**Finding the strain along [0001] under uniaxial stress at which BaTiFe2O6 (R3) reaches a target band gap**

We want a band gap of 1.48 eV for BaTiFe2O6 (R3), within 0.01 eV. The setting to change is the strain along [0001] under uniaxial stress. All runs are r2SCAN calculations in VASP 6.6.1. We can only run the calculation at -1, 0, +1 and +2 %. No other settings are available.

Our first calculation is at −1 %. It yields 1.57 eV. The first run already sat at an end of the range and came out too high. So the search can only move in one direction. We try +1 % next. It gives 1.48 eV. It is within the tolerance. So two runs were enough to reach the target.